# Search over biaxial strain in the (001) plane for a specified mean nearest-neighbour distance of ZnCdHgTe3 (Imm2)

For ZnCdHgTe3 (Imm2), the biaxial strain in the (001) plane is sought at which the mean nearest-neighbour distance equals 2.746 Å to within 0.002 Å. The mean nearest-neighbour distance is calculated with PBEsol using SIESTA 5.4.2. Only the settings -3, -1.5, 0, +1.5 and +3 % were available for the calculations.

The initial run at 0 % returned 2.756 Å.

Since the value so far is too high and stretching a crystal usually moves its atoms apart, the search continued with −1.5 %. This run gave 2.746 Å. The target is thus met within the tolerance, and the search concludes.